At which biaxial strain in the (0001) plane does the density of AlBN2 (P3m1) hit 3.358 g/cm³, within 0.010 g/cm³? We find out by running PBEsol calculations in VASP 6.6.1. Keep in mind that the calculations can only be done at -2, -1, 0, +1 and +2 %.

The first run, at +1 %, gives 3.273 g/cm³. So far the result is too low. We know that stretching a crystal usually lowers its density, so that points to 0 % as the next setting. It gives 3.327 g/cm³.

The straight line through the two most recent runs hits the target around -0.6 %. At -1 %, the nearest available setting, we get 3.383 g/cm³. Between -1 % and 0 % the result crosses 3.358 g/cm³, but there is no setting in between, and neither end is close enough. We report -1 %, which gives 3.383 g/cm³. A linear estimate places the target near -0.6 %.